Finding the strain along [001] under uniaxial stress that gives GaInN2 (P-4m2) a target volume per atom

For GaInN2 (P-4m2) we ask which strain along [001] under uniaxial stress gives a volume per atom of 13.87 Å³ within 0.01 Å³. The answer comes from a series of SevenNet-l3i5 calculations carried out in SevenNet 0.13.0. The available settings are 0, +1.5, +3 and +4.5 %, and no others can be used for a run.

We start at 0 % and obtain 13.82 Å³. So far the result is too low. We know that stretching a crystal usually gives it more volume, and this tells us which side to move to. The next setting is +3 %, and it gives 13.92 Å³. The linear estimate from the two latest results is about +1.5 %. The closest setting to that is +1.5 %, which gives 13.87 Å³. With this, we are within the tolerance of the target, and no further runs are needed.